Using r2SCAN in GPAW, we search for the strain along [1-100] under uniaxial stress that brings the uniaxial stress of NbS (NiAs type) to 4.686 GPa, accepting any result within 0.500 GPa. Only the settings -3, -1.5, +1.5 and +3 % are available for runs.

The first run, at -1.5 %, gives -2.620 GPa. Our current value was too low. Physics helps here: more stretching needs more tensile stress. That fixes the side of the next setting, +1.5 %, and the run there gave 2.551 GPa. The last two runs define a straight line that crosses the target at about +2.7 %. At +3 %, the closest setting we can use, the result is 4.945 GPa. That meets the target of 4.686 GPa within the tolerance, which ends the search after three runs.